The aim was to find, among 8 crystals that contain nitrogen, a crystal with a minimum direct gap of 0.6 eV within 0.1 eV. Calculations used PBEsol in PySCF, one candidate after another. For each candidate, the table gives the known mean atomic mass.

| candidate | structure | mean atomic mass (u) |
|---|---|---|
| Sc2AlInN4 | P2/m | 35.97 |
| HfSi2N4 | R3m | 41.53 |
| ScBN2 | P3m1 | 20.95 |
| ScAlInN3 | P3m1 | 38.13 |
| Si3N4 | P6_3/m | 20.04 |
| AlIn2N3 | P3m1 | 49.77 |
| BN | wurtzite | 12.41 |
| YSc2InN4 | P2/m | 43.71 |

The choice of candidates followed a trend from earlier results for crystals that contain nitrogen. In these, the minimum direct gap mostly falls as the mean atomic mass rises.

We began with AlIn2N3, which gives 0.3 eV.

The value is too low. The next candidate, YSc2InN4, has a lower mean atomic mass of 43.71 u and gives 0.7 eV.

It is therefore the crystal we were looking for. The search took two runs.